# Selection of crystals of space group R-3m by band gap

To find which of 8 crystals of space group R-3m came to a band gap of 1.474 eV, within 0.060 eV, candidates were calculated singly in ABINIT with PBE. Structural relaxation had been done beforehand with r2SCAN. The following table gives the known mean atomic mass of each candidate.

```
candidate  mean atomic mass (u)
NaCoO2                       28
Ti8C5                        34
Nb2W3Mo3                    128
Cs2O                         94
TiCd                         80
NbAg                        100
CaCN2                        20
NaBiS2                       74
```

For crystals of space group R-3m, earlier results indicated that the band gap was mostly smaller where the mean atomic mass was higher. This rule guided the search.

NbAg was calculated first. Its band gap was 0.000 eV. Too low. The search moved to a lower mean atomic mass and chose NaBiS2, at 74 u, which gave 1.470 eV. With this result the crystal sought was found, and no further candidates were calculated.